### Reaching a target film height for TaWMoS6 (single layer) by varying the biaxial strain in its plane

Using UPET with PET-OMAD-S, we search for the biaxial strain in its plane at which the film height of TaWMoS6 (single layer) comes to 3.143 Å within 0.004 Å. The calculations are limited to a fixed set of settings, namely -1.2, 0, +1.2 and +2.4 %.

The search begins at +1.2 %, with a result of 3.115 Å. That falls short of the target, but with one point we cannot say which way to move. A run at -1.2 % gives 3.172 Å. A linear estimate from the last two results puts the target near 0.0 %. We therefore run at 0 %, the closest available setting, and obtain 3.143 Å. Since this lies within the tolerance, no further runs are needed.